Which of the crystals of space group P-3m1 has the wanted volume per atom?

Which of 13 crystals of space group P-3m1 has a volume per atom of 9.47 Å³, within 0.70 Å³? We calculate the volume per atom with SevenNet-l3i5 in SevenNet 0.13.0, one candidate at a time. Our starting point is the mean atomic mass of each candidate, listed below.

```
candidate	mean atomic mass (u)
ZrHfIn2Si2	92.6
Pt2Si3	94.9
Cr2C	38.7
NaLiTi4O6	26.4
Hf2RuN3	83.3
Hf2TaC2N	96.0
Ca2ZrVS6	41.5
Sn2PbSe3	113.6
Hf2NbO6	60.7
Cs3Bi2Br9	109.7
TaNbC2	74.5
ZrAl4C4	27.5
Ni2PtSi6	53.4
```

Earlier results on crystals of space group P-3m1 point to a trend: where the mean atomic mass is higher, the volume per atom is mostly larger. This trend guides the choice.

1. For Cs3Bi2Br9, our first candidate, the volume per atom is 42.37 Å³.
2. We need a lower value, so we choose ZrAl4C4, with a lower mean atomic mass of 27.5 u. Its result is 11.97 Å³.
3. The value is too high. Next comes NaLiTi4O6, whose mean atomic mass of 26.4 u is lower, and it gives 9.92 Å³.

So this is the crystal we want. The search takes three runs in total.